This search looks for the pressure that gives HfAl3 (I4/mmm) a density of 6.7 g/cm³, within 0.1 g/cm³. All runs use r2SCAN in VASP 6.6.1. Runs can only be done at the following settings: 0, 2.5, 5 and 10 GPa.

Starting at 0 GPa, we get 6.4 g/cm³. Given that pressure raises the density, and with the last value too low, the search moves on to 5 GPa. That run gives 6.7 g/cm³. The target of 6.7 g/cm³ is met within the tolerance, and the search ends here.